The strain along [001] under uniaxial stress is sought at which the mean nearest-neighbour distance of Sn4PbS5 (I4/mmm) comes to 2.8241 Å (tolerance 0.0030 Å). Method: PBEsol in VASP. Runs are possible only at -2, -1, 0, +1 and +2 %.

The run at -2 % comes out at 2.8021 Å. Value too low. Since stretching a crystal usually moves its atoms apart, next: 0 %, giving 2.8411 Å. Drawing a straight line through the last two results gives roughly -0.9 %. The closest setting, -1 %, yields 2.8238 Å. The result is close enough to 2.8241 Å, so the search is complete after three runs.